Finding the biaxial strain in the (001) plane that gives ZrGeO4 (I4_1/a) the wanted minimum direct gap

We look for the biaxial strain in the (001) plane that gives ZrGeO4 (I4_1/a) a minimum direct gap of 6.94 eV, within 0.03 eV. Each run is a DSH calculation in the unnamed code. The structures used here come from an earlier relaxation with HSE06, which is another method. The available settings are -1.5, -0.75, 0, +0.75 and +1.5 %. No other values can be used.

The first run is at 0 %. It gives 7.20 eV. Too high. With only one run, the direction is unknown. So we try -1.5 % next and get 7.49 eV. A straight line through the last two points crosses the target near +1.34 %. The closest setting we can run is +1.5 %. It gives 6.92 eV. This lies within the tolerance. The search took three runs.